**Screening crystals that contain lithium for a target band gap**

The target was a band gap of 3.49 eV, within 0.10 eV. The candidates were 13 crystals that contain lithium. I calculated one at a time, with LDA in ABINIT. The structures were relaxed first, with PBEsol. These calculations used them as they were. Here are the candidates with their known mean atomic masses:

```
candidate      structure  mean atomic mass (u)
NaLi2Rh3O6          C2/m                    37
RbLiSe            P4/nmm                    57
Li6BiN             P-6m2                    33
K3LiCr2O8          P-3m1                    25
Li8PbO6              R-3                    24
LiAlH4             P-43m                     6
LiIn2Pt          Heusler                   108
LiOsO3               R3c                    49
LiPN2              I-42d                    16
NaLi5P2             P3m1                    15
LiNO2               Imm2                    13
Li4Ti2SiGeO10      P-4m2                    21
LiAgCl2           P4/mmm                    46
```

Earlier results help here. For crystals that contain lithium, those with a higher mean atomic mass mostly show a smaller band gap. So the mean atomic mass guides the search.

The first candidate was LiPN2. Its band gap came out at 3.62 eV.

Too high. Next was Li4Ti2SiGeO10, with a higher mean atomic mass of 21 u. The result was 3.44 eV.

This one fits, so I stopped here.